Problem: at which pressure does the lattice parameter a of SiC (zinc blende) reach 4.3258 Å, within 0.0060 Å? We answer this with calculations using PET-OMat-S+D3(BJ) in UPET. The allowed settings are 0, 5, 10 and 15 GPa, and no others.

We begin at 0 GPa. The result is 4.3453 Å.

Physics helps here: pressure usually shortens the lattice parameters. The current value is too high. So we move to 5 GPa. Its result is 4.3148 Å. We cannot hit 4.3258 Å with any available setting. The two neighbours 0 GPa and 5 GPa bracket it, but both fall outside the tolerance. The closer one is 5 GPa, which gives 4.3148 Å. By linear interpolation, the target corresponds to about 3.2 GPa.